To find the pressure at which CsHgF3 (cubic perovskite) has a volume per atom of 17.183 Å³ (within 0.100 Å³), I ran r2SCAN calculations in VASP. Calculations can only be done at 0, 2.5, 5 and 10 GPa.

At 0 GPa, the first calculation gives 19.429 Å³.

So far the value is too high. The next setting follows from the fact that pressure lowers the volume per atom, which points to 2.5 GPa. Its result is 18.718 Å³.

From the last two runs, a linear estimate lands at about 7.9 GPa. At 10 GPa, the closest setting available, the result is 17.216 Å³.

That result is within the tolerance of the target, which ends the search.